For HgZnTe2 (P-4m2), the goal is a volume per atom of 30.771 Å³ within 0.008 Å³, and the strain along [110] under uniaxial stress that gives it is sought through PBEsol calculations in GPAW. The available settings were limited to -2.25, -1.5, -0.75 and 0 %.

A first run is made at 0 % and gives 30.932 Å³. With the value too high, the choice of the next setting follows from the fact that stretching a crystal usually gives it more volume. It is −0.75 %, with a result of 30.879 Å³.

From a linear estimate through the last two runs, the target lies near −2.28 %, so the next run is at −2.25 %, the closest setting available. It gives 30.775 Å³. That result lies close enough to 30.771 Å³, so no further run is needed.

Below, the runs are collected in the order in which they were performed.

| strain (%) | volume per atom (Å³) |
|---|---|
| 0 | 30.932 |
| −0.75 | 30.879 |
| −2.25 | 30.775 |